### CdTe (wurtzite): reaching a target in-plane stress by varying the biaxial strain in the (10-10) plane

Which biaxial strain in the (10-10) plane gives CdTe (wurtzite) an in-plane stress of -0.56 GPa? A result within 0.10 GPa counts as a hit. Runs are made with bond-order in LAMMPS. Only a fixed set of settings is available. These are -1.6, -0.8, +0.8 and +1.6 %.

We begin with +0.8 %. This gives 0.48 GPa. The result so far is too high. We know that more stretching needs more tensile stress. So the next run uses -1.6 %. It gives -1.02 GPa.

A linear estimate from the last two runs points to about -0.86 %. We take the nearest setting, -0.8 %. The result is -0.51 GPa. This value is close enough to the target. No further runs are needed.